**Lattice parameter a of HfSnSe3S (P3m1) and the pressure required for a given value**

The lattice parameter a of HfSnSe3S (P3m1) is to be brought to 3.711 Å, within 0.004 Å, by adjusting the pressure. Each run is a PBE+D3(BJ) calculation in GPAW. Calculations are available at the following settings only: 0, 1.5, 3 and 4.5 GPa.

At 0 GPa, the starting point, the result is 3.735 Å. The search has so far produced a value that is too high. Because pressure usually shortens the lattice parameters, it proceeds to 3 GPa, where the result is 3.685 Å.

A linear estimate from the last two results places the target near 1.4 GPa. The closest setting that can be used is 1.5 GPa, which yields 3.709 Å. That result lies within the tolerance, and the search is complete.